The aim is the pressure at which YNi2B2C (I4/mmm) has a volume per atom of 10.570 Å³, to within 0.020 Å³. Calculations use PBE in VASP 6.6.1. Only the settings 0, 3, 6 and 9 GPa are available for calculation, and no values in between can be run.

At 0 GPa, the first calculation gives 10.895 Å³. It is known that pressure lowers the volume per atom. Because the current value is too high, the next run used 3 GPa and obtained 10.722 Å³. By a straight line through the last two runs, the target lies at about 5.6 GPa. Taking the nearest setting, 6 GPa, the result is 10.564 Å³. This is within the tolerance. The search is complete after three runs.

All runs are collected in the following table in the order they were carried out.

| pressure (GPa) | volume per atom (Å³) |
|---|---|
| 0 | 10.895 |
| 3 | 10.722 |
| 6 | 10.564 |